At which biaxial strain in the (001) plane does NbAlFe2 (Heusler) have a strain normal to the plane of 0.7 %, to within 0.1 %? Calculations with PBE in VASP are used to answer this. The available settings are -1.5, -0.75, +0.75 and +1.5 %, and runs at settings in between are not possible.

A first run at −0.75 % comes out at 0.5 %.

At present the value is too low. Physics tells us that a crystal that is stretched in a plane usually gets thinner across it, so −1.5 % comes next. Its result is 1.0 %. Neither −1.5 % nor −0.75 % is close enough, although these neighbouring settings give results on either side of 0.7 %. Of the two, −0.75 % is closer, at 0.5 %. A linear estimate between them reaches the target at roughly −1.05 %.